We search 9 sheets that contain chlorine for one with an ionisation energy of 8.42 eV, within 0.05 eV. Each candidate is calculated in turn with r2SCAN+D3(BJ) in GPAW. For each candidate the band gap is already known from earlier calculations:

| candidate | form | band gap (eV) |
|---|---|---|
| InSb2S4Cl | single layer | 1.86 |
| Bi2BrClO2 | single layer | 2.98 |
| ZnCdBr2Cl2 | 2 layers | 4.00 |
| ZnCl2 | single layer | 5.35 |
| CaMg2Cl6 | 2 layers | 6.03 |
| MgCl2 | single layer | 7.09 |
| MgCd2Cl6 | 2 layers | 4.67 |
| CuCl2 | 2 layers | 0.77 |
| BeCl2 | 3 layers | 6.48 |

Among sheets that contain chlorine, a larger band gap has in earlier results mostly gone with a higher ionisation energy, and we use this to pick the next candidate.

1. First we calculate InSb2S4Cl and obtain 6.22 eV.
2. Since the value is too low, we move to MgCl2, which has a larger band gap (7.09 eV). The result is 8.64 eV.
3. A linear estimate from the last two results places the target near a band gap of 6.61 eV. The closest remaining candidate is BeCl2, with 6.48 eV. It gives 7.99 eV.

The search ends here without a match. Going by the results so far and the rule that guided the search, the crystal we want should have a band gap between 6.48 eV and 7.09 eV, but none of the candidates we have not yet tried falls in that range. The closest result was that of MgCl2, at 8.64 eV.